## Finding the biaxial strain in the (100) plane at which ZrSi2GeO8 (P2/m) reaches a target band gap

Finding the biaxial strain in the (100) plane at which the band gap of ZrSi2GeO8 (P2/m) is 1.195 eV, within 0.009 eV, took several LDA calculations in SIESTA, which I describe below. Before these calculations, the structures were relaxed with PBE. Runs are possible only at -2, -1, 0, +1 and +2 %, so that is the set of settings to choose from.

To begin with I tried 0 %, which gave 1.216 eV.

This was above the target, but with only one run I could not tell which direction to take, so I tried -1 % next and got 1.173 eV.

No setting reached the target in the end. -1 % and 0 % are neighbours among the available settings, and 1.195 eV lies between their results, yet neither result falls within the tolerance. The closer of the two is 0 %, with 1.216 eV, and a straight line between them reaches the target at about -0.5 %.